Finding a crystal with a chosen longitudinal speed of sound among crystals that contain zinc

I want to find, among 12 crystals that contain zinc, one with a longitudinal speed of sound of 4.32 km/s, within 0.10 km/s. I compute the candidates one after another with SevenNet-l3i5 in SevenNet. I use the known mean atomic mass of each candidate, given in this table:

| candidate | mean atomic mass (u) |
|---|---|
| Zn5CuO6 (P-4m2) | 40.5 |
| MgZnGe4O10 (Amm2) | 33.8 |
| Mg2ZnCdO4 (Pm) | 36.3 |
| ZnCdSi2As4 (I-4) | 66.7 |
| ZnHgSe2 (P3m1) | 106.0 |
| Zn4SiGeO8 (I-4) | 35.0 |
| MgZnCdTe3 (P3m1) | 97.5 |
| ZnCdGeSnO6 (R3) | 46.5 |
| ZnCu2GeTe4 (Ama2) | 96.9 |
| HfZnO3 (Cm) | 58.4 |
| Sc4ZnCdO8 (F-43m) | 34.7 |
| ZnCoPdPt (Pmm2) | 106.5 |

For crystals that contain zinc, earlier results show the mean atomic mass and the longitudinal speed of sound mostly moving in opposite directions: a higher mean atomic mass, a lower longitudinal speed of sound. I choose the candidates with this in mind.

For the first candidate, Mg2ZnCdO4, the result is 5.92 km/s. The last value is too high. I continue with ZnCdSi2As4, whose mean atomic mass of 66.7 u is higher, and get 4.38 km/s. That matches the target of 4.32 km/s within the tolerance, and I stop after two runs.